### A search over the strain along [0001] under uniaxial stress for a target density of Sc5GaN6 (P-6m2)

The question is this. At which strain along [0001] under uniaxial stress does the density of Sc5GaN6 (P-6m2) reach 4.076 g/cm³, within 0.005 g/cm³? Calculations with PBEsol in VASP will answer it. Only the settings -1.5, 0, +1.5 and +3 % can be computed. Values between them are not available.

The first run, at -1.5 %, gives 4.105 g/cm³. So far the result is too high. It is known that stretching a crystal usually lowers its density. The search therefore moves to 0 %. The value there is 4.076 g/cm³. The result is close enough to 4.076 g/cm³. The search is complete after two runs.